Which of 12 crystals of space group I-4m2 has a band gap of 1.945 eV, within 0.200 eV? We calculate the band gap with mBJ in VASP 6.6.1, one candidate at a time. Before these calculations, we relax the crystal structures with PBE.

Before any calculation, we have the mean atomic mass of every candidate, as follows.

\begin{tabular}{lr}
\hline
candidate & mean atomic mass (u) \\
\hline
VGaSi2O8 & 25.4 \\
ZrHfO4 & 55.6 \\
SnBi2Te4 & 149.6 \\
GeSb2Te4 & 118.1 \\
YSc2InN4 & 43.7 \\
Al2Ga3N5 & 33.3 \\
Si6SnC7 & 26.5 \\
GeSb2Se4 & 90.3 \\
RbMnCuS2 & 53.6 \\
Hf2TiSiO8 & 46.7 \\
Al2Ga3Sb2As3 & 73.1 \\
GeSb2S4 & 63.5 \\
\hline
\end{tabular}

The choice of the next candidate follows a trend seen in earlier results for crystals of space group I-4m2: a higher mean atomic mass mostly comes with a smaller band gap. The first candidate is SnBi2Te4, and its band gap comes out as 0.000 eV. Since the result falls short of the target, the next candidate has a lower mean atomic mass. We take GeSb2Te4 (118.1 u) and find 0.000 eV. We are below the target and move to Al2Ga3Sb2As3, whose mean atomic mass of 73.1 u is lower. This gives 0.975 eV. The last two results, joined by a straight line, point to a mean atomic mass of about 28.3 u. Of the candidates left, Si6SnC7 (26.5 u) comes closest, and its calculation returns 1.901 eV. The crystal therefore satisfies the condition, and the search stops here.